Here the task is to pick, out of 13 crystals with the wurtzite structure, one whose lattice parameter c is 6.972 Å, within 0.080 Å. Each candidate is run separately with PET-OMAD-S+D3(BJ) in UPET 0.3.1. The mean atomic mass is already known for every candidate, as listed below.

| candidate | mean atomic mass (u) |
|---|---|
| ZnS | 48.7 |
| BN | 12.4 |
| LiCl | 21.2 |
| SiC | 20.0 |
| AlAs | 51.0 |
| GaSb | 95.7 |
| InP | 72.9 |
| MgSe | 51.6 |
| AgBr | 93.9 |
| BeS | 20.5 |
| HgSe | 139.8 |
| AlP | 29.0 |
| GaAs | 72.3 |

Going by earlier results for crystals with the wurtzite structure, those with a higher mean atomic mass mostly have a larger lattice parameter c. This guides which one to try.

A first run on BN yields 4.186 Å. Since the result is below the target, I picked HgSe, with a higher mean atomic mass of 139.8 u, and got 7.025 Å. It falls within the tolerance, so the crystal has been found.